We're looking through 10 crystals that contain hafnium for a Young's modulus of 314.84 GPa, with a tolerance of 8.00 GPa. The Young's modulus of each candidate is calculated with PET-OMAD-S in UPET as we go. Here is the formation energy for every candidate, taken from earlier calculations:

```json
[
  {"candidate": "HfW3Si4", "structure": "Pmm2", "formation energy (eV/atom)": -0.20},
  {"candidate": "Hf2Ta2NbC5", "structure": "Imm2", "formation energy (eV/atom)": -0.85},
  {"candidate": "HfTiC", "structure": "R3m", "formation energy (eV/atom)": -0.68},
  {"candidate": "Hf4CN2", "structure": "Cmme", "formation energy (eV/atom)": -1.45},
  {"candidate": "HfMoSi4", "structure": "Cmme", "formation energy (eV/atom)": -0.50},
  {"candidate": "HfTaMo2", "structure": "P4/mmm", "formation energy (eV/atom)": -0.07},
  {"candidate": "Hf3Ge3N8", "structure": "R-3m", "formation energy (eV/atom)": -0.84},
  {"candidate": "HfSi2C3", "structure": "Cmc2_1", "formation energy (eV/atom)": -0.18},
  {"candidate": "HfTa2Si3C6", "structure": "P3m1", "formation energy (eV/atom)": -0.01},
  {"candidate": "HfTaCu2", "structure": "P-6m2", "formation energy (eV/atom)": 0.24}
]
```

So for crystals that contain hafnium, earlier results say the formation energy and the Young's modulus mostly move in opposite directions. A higher formation energy tends to mean a lower Young's modulus, and we pick on that basis.

The search opens with HfTaMo2, with a Young's modulus of 106.64 GPa. The result lies below the target. The next candidate therefore has a lower formation energy, namely Hf2Ta2NbC5 at −0.85 eV/atom, and gives 408.23 GPa. If the change between the last two results were linear, the target would sit at a formation energy of about −0.61 eV/atom. Among those left, HfTiC is closest at −0.68 eV/atom. It gives 157.13 GPa. A straight line through the last two results puts the target at a formation energy of about −0.79 eV/atom. Of the candidates left, Hf3Ge3N8 is nearest, at −0.84 eV/atom, and gives 310.62 GPa. So the search is over, since this crystal is the one being looked for.